Goal: find the biaxial strain in the (0001) plane at which Sc3GaN4 (R-3m) has a volume per atom of 10.165 Å³, give or take 0.030 Å³. Method: PBEsol in VASP. For this check, the available settings are -3.6, -2.4, -1.2 and 0 %, so the answer has to come from one of those.

The first calculation, at 0 %, gives 10.743 Å³.
Stretching a crystal usually gives it more volume. Given that the value is too high, -2.4 % is the sensible next setting, and it gives 10.351 Å³.
Drawing a straight line through the last two results puts the target near -3.5 %. I ran the nearest setting, -3.6 %, and got 10.157 Å³.
Good enough. The search ends here, after three runs in total.